## Search among crystals that contain beryllium for a target band gap

Which of 12 crystals that contain beryllium has a band gap of 4.33 eV, within 0.10 eV? The band gap is calculated with GLLB-SC in GPAW 26.7.0, one candidate at a time. Structures were relaxed beforehand with PBE.

Known mean atomic mass of the candidates:

```
candidate	mean atomic mass (u)
Zn3BeTe4 (Cm)	89.4
Be4SeS3 (P-43m)	26.4
Be2Cd2HgSe5 (P3m1)	83.8
ZnBeSe2 (P3m1)	58.1
YBe2N2Cl (P-6m2)	28.4
MgBeCd2Te4 (Cm)	96.1
Zn3Be2Te3Se2 (R3m)	75.5
Be2SeS (P-4m2)	32.3
Be4Se3S (P-43m)	38.1
Mg3Zn2Be3S8 (C2/m)	30.4
BeCd2SeS2 (P3m1)	62.8
Zn3Be3Se2S4 (Cm)	42.4
```

For crystals that contain beryllium, earlier results link a higher mean atomic mass to a smaller band gap in most cases. The choice follows this rule. The first candidate is Be2SeS, with a band gap of 4.12 eV. The value lies below the target, so YBe2N2Cl is chosen for its lower mean atomic mass, 28.4 u. It yields 2.68 eV. YBe2N2Cl gives a result further from the target, contrary to the rule of thumb. So more than mean atomic mass matters. Since the value is too low, we look for a lower mean atomic mass. Be4SeS3 has 26.4 u. It gives 4.35 eV. That is close enough to the target, and this crystal is the one looked for.